In this example we had 12 films that contain bismuth and wanted to find one with an ionisation energy of 4.38 eV, within 0.06 eV. We calculated the ionisation energy with PBEsol in GPAW, one candidate at a time. We began by looking up the band gap of each candidate, which earlier calculations had already provided. These values are collected here.

| candidate | crystal structure | film | band gap (eV) |
|---|---|---|---|
| MgTiBi2O6(11-20) | R-3 | 11.3 Å | 1.91 |
| In2BiP(11-20) | R3m | 4.4 Å | 1.32 |
| In5BiSb4(100) | Imm2 | 4.7 Å | 0.98 |
| LaBiO4(001) | C2/c | 10.3 Å | 0.66 |
| AlGaBi2(11-20) | P3m1 | 4.5 Å | 1.15 |
| CuBiS2(010) | Pnma | 3.9 Å | 0.61 |
| Bi4Te3S3(010) | Cm | 4.2 Å | 1.37 |
| MgTiNi2Bi2(11-20) | R3m | 4.3 Å | 0.28 |
| BiSI(010) | Pnma | 6.2 Å | 1.36 |
| AlGaInBiSb4(100) | I-4 | 6.4 Å | 0.66 |
| TlBiTeSe(11-20) | R3m | 6.5 Å | 0.24 |
| CaMg2Bi2(0001) | P-3m1 | 7.6 Å | 0.74 |

From earlier results we knew that, for films that contain bismuth, the ionisation energy mostly rose with the band gap. So when we needed a higher ionisation energy, we looked at candidates with a larger band gap. We started with Bi4Te3S3(010). Its ionisation energy was 4.87 eV. We were above the target. Following the rule of thumb, we tried In5BiSb4(100), whose band gap of 0.98 eV is smaller. The result was 4.73 eV. The last value was too high, so we looked for a smaller band gap. With 0.66 eV, LaBiO4(001) fit, and it gave 5.81 eV. Against the rule of thumb, LaBiO4(001) took us further from the target. This showed that the band gap alone did not decide the result, and the search went on. We were above the target. Following the rule of thumb, we tried TlBiTeSe(11-20), whose band gap of 0.24 eV is smaller. The result was 4.42 eV. That was close enough, and we had found the crystal we were after.